Among 8 crystals of space group P-31m, we want one whose degree of spin polarisation near the Fermi level comes to 42.7 %, within 4.0 %. Calculations run one candidate at a time with HSE06 in the unnamed plane-wave code.

The following table gives the known mean atomic mass of each candidate.

| candidate | mean atomic mass (u) |
|---|---|
| Fe7Ni2 | 56.5 |
| Ni2Rh7 | 93.1 |
| CaIr2O6 | 57.8 |
| Mn2N | 41.3 |
| CaRh2O6 | 38.0 |
| Fe2Ir7 | 161.9 |
| Mn2Ir7 | 161.7 |
| CaCo2O6 | 28.2 |

Earlier results for crystals of space group P-31m show that those with a higher mean atomic mass mostly have a lower degree of spin polarisation near the Fermi level, which helps choose where to look next.

The search begins with Mn2N. Its degree of spin polarisation near the Fermi level is 66.7 %.

Being too high, this points towards a higher mean atomic mass. The candidate CaIr2O6, with a mean atomic mass of 57.8 u, gives 100.0 %.

The step to CaIr2O6 went against expectations and away from the target. The mean atomic mass alone does not decide the outcome, and we continue from here. Being too high, this points towards a higher mean atomic mass. The candidate Mn2Ir7, with a mean atomic mass of 161.7 u, gives 44.7 %.

This crystal meets the requirement, which finishes the search after three runs.